Tuning the band gap of MgZnO2 (Cm) by varying the strain along [001] under uniaxial stress

This section finds the strain along [001] under uniaxial stress that gives MgZnO2 (Cm) a band gap of 2.356 eV, within 0.006 eV. All runs used r2SCAN as implemented in the unnamed code. The crystal structures had been relaxed beforehand with PBE. Only 0, +1.5, +3 and +4.5 % are available as settings for the runs.

Starting at +4.5 %, we obtain 2.265 eV.

An extreme setting was tried first. It gave a value that was too low, which left settings on one side only. The second run, with +1.5 %, gave 2.339 eV.

The step was in the right direction but too short. A run at 0 % gives 2.371 eV.

The target of 2.356 eV lies between the results for 0 % and +1.5 %. These settings are neighbours. Neither result is within the tolerance, so the search ends without a match. The closest result, 2.371 eV, came from 0 %. Interpolating linearly between the two gives about +0.7 %.